### Matching a wanted change in volume per atom within a set of point defects in crystals that contain arsenic

The target is a change in volume per atom of 0.87 %, within 0.09 %, and the candidates are 11 point defects in crystals that contain arsenic. Calculations with PBE in GPAW 26.7.0 are run for one of them at a time.

For each candidate the distance to the site's neighbours is known from earlier calculations, and the values are as follows.

```
candidate   crystal structure                                                              defect  mean distance to neighbours (Å)
PtAs2                    Pa-3                                                             3.12% S                           2.4815
AlAs              zinc blende                                                             3.7% Zn                           2.4765
Ga3BiAs2                   Cm                                                              25% Ge                           2.4781
Al7As6P                  Imm2                                          Cd-doped, cell of 28 atoms                           2.5932
Ga3AsP2                  P3m1                                          Fe-doped, cell of 24 atoms                           2.2660
Al4InAs2P3                R3m                                          Ge-doped, cell of 30 atoms                           2.4912
Al4SbAs2P                P3m1                                          Sn-doped, cell of 32 atoms                           2.6090
Al2InAs3                 P3m1  Pb-doped, −1% biaxial strain in the (0001) plane, cell of 24 atoms                           2.7570
Ga2AsP                    R3m                                          Sn-doped, cell of 32 atoms                           2.6317
Al3Ga4As7                  Cm                                          Ge-doped, cell of 28 atoms                           2.5507
LaSb2As3                 Amm2                 16.7% Sn, +1.5% biaxial strain in the (10-10) plane                           3.0567
```

Earlier results for point defects in crystals that contain arsenic show that those with a larger distance to the site's neighbours mostly have a larger change in volume per atom, and this guides the choice. First we calculate Sn-doped Al4SbAs2P and obtain 2.27 %. Too high. The next candidate, Fe-doped Ga3AsP2, has a smaller distance to the site's neighbours of 2.2660 Å and gives -1.67 %. The straight line through the two most recent results meets the target at a distance to the site's neighbours near 2.4871 Å. So Ge-doped Al4InAs2P3 is next, at 2.4912 Å, and it gives 1.16 %. From a linear estimate based on the last two results, the target lies at a distance to the site's neighbours of about 2.4681 Å. The nearest remaining candidate, AlAs with 3.7% Zn with 2.4765 Å, gives -0.03 %. That is too low, so we turn to a crystal with a larger distance to the site's neighbours: PtAs2 with 3.12% S, whose distance to the site's neighbours is 2.4815 Å. It gives 0.13 %. The search closes here without finding the crystal. From what we have computed, and from the rule that steered us, its distance to the site's neighbours ought to lie between 2.4815 Å and 2.4912 Å. There is, however, no remaining candidate in that range. Of everything tried, Ge-doped Al4InAs2P3 came closest, with 1.16 %.